The aim here is to find the biaxial strain in the (100) plane at which AlGa3O6 (Cm) has a volume per atom of 10.48 Å³, to within 0.01 Å³. The runs were done with MACE-MPA-0 in MACE. Calculations are available only at the following settings: -0.5, 0, +0.5 and +1 %.

The search begins at 0 %, which gives 10.54 Å³. The value so far is too high. Since stretching a crystal usually gives it more volume, the next setting to try is −0.5 %, which gives 10.49 Å³. This is within the tolerance of the target, so the search stops here after two runs.